This memo reports a search among 11 films with (11-20) faces for one with an electron affinity of 4.789 eV, to within 0.030 eV. Candidates are calculated one after another with PBEsol using VASP. Prior to the calculations, each structure was relaxed with PBE.

The table below lists the band gap of each candidate, taken from earlier calculations.

```
candidate,crystal structure,film,band gap (eV)
ZnCdSeS(11-20),P3m1,8.2 Å,1.767
GaInAs2(11-20),R3m,8.4 Å,0.899
CdZnS2(11-20),R3m,6.0 Å,1.967
Ga2SiTe(11-20),P3m1,8.3 Å,0.866
AlGa2As3(11-20),P3m1,4.1 Å,1.680
Si2GeSnC2(11-20),P3m1,3.5 Å,0.580
Hg2SeS(11-20),P3m1,8.7 Å,0.853
ZnCd2S3(11-20),P3m1,6.1 Å,1.872
Sn4PbTe2S3(11-20),R3m,8.6 Å,0.912
BN(11-20),wurtzite,8.9 Å,3.755
CdPbTeS(11-20),R3m,6.4 Å,1.798
```

Guided by earlier results for films with (11-20) faces, where a larger band gap mostly came with a smaller electron affinity, the search picks candidates accordingly. BN(11-20) was calculated first and gives 2.924 eV. That is too low, so a crystal with a smaller band gap is next: Hg2SeS(11-20), with a band gap of 0.853 eV. It gives 4.803 eV. That matches the target of 4.789 eV, and the search ends after two runs.